This search looked for a crystal among 10 crystals of space group I-42m whose elastic constant C33 came to 62.27 GPa within 2.00 GPa, calculating each candidate in turn with PET-OMAD-S in UPET 0.3.1. Before the search, the mean nearest-neighbour distance of each candidate was known from earlier calculations. The values were these.

```
candidate   mean nearest-neighbour distance (Å)
Ga4SbAsP2                                2.4226
In4AsP3                                  2.5567
Ga4GeSn3                                 2.6950
GaCd2AgSe4                               2.4996
ZnCu2GeS4                                2.2660
Al4Sb3As                                 2.5515
Ga4AsP3                                  2.3651
AlIn3Sb4                                 2.7285
In4SbAs2P                                2.6087
Al4AsP3                                  2.3789
```

Earlier results for crystals of space group I-42m had shown that those with a larger mean nearest-neighbour distance mostly had a lower elastic constant C33. This guided the choice of candidates.

First, In4SbAs2P was calculated, giving 72.38 GPa. The value lay above the target. Ga4GeSn3, with a larger mean nearest-neighbour distance of 2.6950 Å, was calculated next and gave 93.18 GPa. The result for Ga4GeSn3 moved away from the target, against the rule of thumb, so the mean nearest-neighbour distance was not all that counted. The search went on. Since the value was above the target, the search moved to a larger mean nearest-neighbour distance with AlIn3Sb4, at 2.7285 Å, which gave 63.28 GPa. With this result, the crystal that had been sought was found after three runs.